## Determination of the biaxial strain in the (0001) plane at which AlGaO3 (R-3) attains a prescribed minimum direct gap

The task is to find the biaxial strain in the (0001) plane at which the minimum direct gap of AlGaO3 (R-3) reaches 4.05 eV, within 0.03 eV. This is answered by calculations with PBE in the unnamed plane-wave code. Runs are possible at -1.6, -0.8, 0, +0.8 and +1.6 %, and at no intermediate or other setting.

The search begins at 0 %, where the result is 3.93 eV. The value is too low, but the direction in which to move is not yet known. A second run is therefore made at +0.8 %, giving 3.73 eV. Drawing a straight line through the last two points puts the target near -0.48 %. The next run is therefore made at -0.8 %, the nearest available setting, and gives 4.07 eV. This is within the tolerance, and the search ends here.